Which value of the pressure brings Al2SeS (R3m) to the wanted volume per atom

I wanted to find the pressure at which Al2SeS (R3m) has a volume per atom of 20.3 Å³ (tolerance 0.1 Å³), so I ran CP2K 2026.2 with LDA at several settings. Of all the settings, only 0, 1.5, 3 and 4.5 GPa are open to me for runs.

At 0 GPa, the first result was 22.3 Å³. The value so far was too high. Since pressure lowers the volume per atom, I knew which side to go to, and the next run at 3 GPa gave 20.8 Å³. From a linear estimate based on the last two results, the target should lie near 4.0 GPa. I ran the closest available setting, 4.5 GPa, and got 20.3 Å³. Close enough to the target, so I stopped here.